To settle which biaxial strain in the (0001) plane yields a mean nearest-neighbour distance of 2.0515 Å for TiTa2V5C4 (P3m1), within 0.0020 Å, a series of PBEsol calculations was run in VASP. Runs are available at -4.5, -3, -1.5 and 0 % and at no other settings.

Starting at −1.5 %, the calculation returns 2.0391 Å. It is known that stretching a crystal usually moves its atoms apart. Since the value found so far is too low, the search shifts accordingly to 0 %, where the result is 2.0520 Å. This result is close enough to the target of 2.0515 Å, and the search stops. An interpolation between the runs puts the point of exactly 2.0515 Å at roughly −0.06 %.